Calculations with PBEsol, run in the unnamed code, can tell us at which biaxial strain in the (001) plane the density of Na9Sn4 (Cmcm) comes to 3.02 g/cm³, within a tolerance of 0.01 g/cm³. The calculations can only be carried out at a fixed set of settings, namely 0, +1, +2 and +3 %.

At 0 %, the starting point, the result is 3.14 g/cm³.

With the current result too high, physics offers a clear hint: stretching a crystal usually lowers its density. Following that hint, the search moves to +1 %, which gives 3.08 g/cm³.

If the result changed in a straight line, the target would lie at about +2.0 %. The run at +2 %, the nearest available setting, gives 3.02 g/cm³.

With this, the target of 3.02 g/cm³ is met within the tolerance, and no further runs are needed.